### Biaxial strain in the (0001) plane and the density of MoN (P6_3/mmc)

The aim of this series of runs is to find the biaxial strain in the (0001) plane at which the density of MoN (P6_3/mmc) reaches 9.51 g/cm³, within 0.02 g/cm³. Each run is a PET-OMAD-S calculation in UPET 0.3.1. The settings available for runs are -1.6, -0.8, 0, +0.8 and +1.6 %, and each run uses exactly one of them.

The first run, at 0 %, gives 9.30 g/cm³.

The value so far was too low, and since stretching a crystal usually lowers its density, the search moved to -0.8 %, which gave 9.40 g/cm³.

A linear estimate from the last two runs places the target near -1.68 %, so the next run is made at the nearest available setting, -1.6 %. It yields 9.50 g/cm³.

With this the search was complete, since the result is within the tolerance.